For K2HBrO (P2_1/m), the biaxial strain in the (010) plane is varied until the minimum direct gap equals 6.024 eV within 0.009 eV. Each run is a PBE0 calculation in Quantum ESPRESSO. Before these calculations, all structures had been relaxed with PBEsol. Calculations can be carried out for -1.6, -0.8, 0, +0.8 and +1.6 % only, and at no other setting.

The search starts at 0 %, which gives 5.954 eV. This is below the target. One run does not show which direction to go, so a second run is made at -1.6 %. It gives 6.045 eV. With the target between the results at -1.6 % and 0 %, the intermediate setting -0.8 % is run next and gives 6.001 eV. The results for the adjacent settings -1.6 % and -0.8 % enclose 6.024 eV, yet each lies outside the tolerance. The closest result belongs to -1.6 % and amounts to 6.045 eV. Joining the two results by a straight line gives an estimate of about -1.22 % for the target.